**Search over strain along [100] under uniaxial stress for a target mean nearest-neighbour distance in Pt2Si (I4/mmm)**

Sought here is the strain along [100] under uniaxial stress that gives Pt2Si (I4/mmm) a mean nearest-neighbour distance of 2.4853 Å within 0.0010 Å. The values come from PBE in GPAW. Runs are possible only at 0, +0.75, +1.5 and +2.25 %.

With 0 % as the starting point, the value is 2.4942 Å.

With the first run at a limit of the range and its value too high, the remaining choices all lie on one side. The run at +1.5 % yields 2.4830 Å.

Since 0 % and +1.5 % bracket the target, +0.75 % is tried next and yields 2.4885 Å.

Outcome: no setting qualifies. The target, 2.4853 Å, sits between the results for the adjacent settings +0.75 % and +1.5 %, and both miss the tolerance. Best is +1.5 %, at 2.4830 Å. A linear estimate places the target near +1.19 %.